The objective is a density of 5.645 g/cm³ for GaInSb2 (P-4m2), to within 0.004 g/cm³, by adjusting the strain along [100] under uniaxial stress. Each run is a PBEsol calculation in VASP 6.6.1. Only the following settings can be evaluated: -1.6, -0.8, 0, +0.8 and +1.6 %.

An initial run is made at 0 % and gives 5.633 g/cm³. At this stage the result is too low. It is known that stretching a crystal usually lowers its density. The search therefore moves to −1.6 %, where the value is 5.676 g/cm³.

Drawing a straight line through the two most recent results gives an estimate of about −0.45 %. At −0.8 %, the nearest setting available, the value is 5.653 g/cm³. The search ends without a setting that satisfies the tolerance. Between the adjacent settings −0.8 % and 0 % the result crosses 5.645 g/cm³, but neither value is close enough. Of the two, −0.8 % comes closest with 5.653 g/cm³. Interpolating linearly, the target would be reached at about −0.48 %.